To find a crystal with an effective hole mass of 3.07 mₑ, within 0.09 mₑ, among 13 crystals that contain antimony, the candidates are calculated successively with PBE in VASP.

The minimum direct gap of each candidate is known from earlier calculations and is listed below.

```
candidate	minimum direct gap (eV)
BiSbAs2O10 (P-1)	1.1
Li16Sb2N8O (R-3)	2.4
Cd2Sb2O7 (C2/m)	1.4
Al4SbAsP2 (Amm2)	0.6
Sr2NbSbO6 (Pmm2)	1.4
AlBSbAs (R3m)	1.1
Al6SbAs4P (R3)	1.4
SiSbAsO7 (P6_3)	2.1
Al4Sb3As (P-4m2)	0.9
Ca2Mg4Bi3Sb (Cm)	0.7
Na5Sb5P6H2 (Cm)	0.8
Ca6SbPCl6 (P4/mmm)	1.8
B4SbP3 (P-43m)	0.9
```

Among crystals that contain antimony, a larger minimum direct gap has in earlier results mostly gone together with a larger effective hole mass. The search draws on this tendency. The search begins with Na5Sb5P6H2, whose effective hole mass is calculated to be 0.73 mₑ. Being too low, this value points to a crystal with a larger minimum direct gap. SiSbAsO7, with 2.1 eV, is calculated next and gives 3.04 mₑ. With this value, the crystal meets the target of 3.07 mₑ and the search is complete after two runs.